This search looks for a crystal with a transverse speed of sound of 3.4 km/s, within 0.1 km/s, among 9 crystals of three elements. Each candidate is calculated separately with PET-MAD-S 1.6 as implemented in UPET. The candidates and their known mean atomic mass are listed below.

```
candidate	mean atomic mass (u)
YSc5N6 (Cmmm)	33
HfTaC2 (P2/m)	96
Ta2VN3 (R32)	76
Zn8Se3S5 (P3m1)	58
K2ClF (P4/mmm)	33
HfMoSi (P3m1)	101
TaVGe (P3m1)	102
In4SbAs3 (P-43m)	101
Nb3VN5 (Cm)	44
```

Within crystals of three elements, earlier results associate a higher mean atomic mass mostly with a lower transverse speed of sound, which guides the choice.

In4SbAs3 is calculated first. Its transverse speed of sound is 2.0 km/s. Since the value falls short of the target, the search moves to a lower mean atomic mass and takes Ta2VN3 (76 u). Its result is 4.2 km/s. With the value too high, the next choice is HfTaC2, whose mean atomic mass of 96 u is higher. The calculation gives 3.4 km/s. The result agrees with the target of 3.4 km/s within the tolerance, and this crystal is therefore the one that was sought.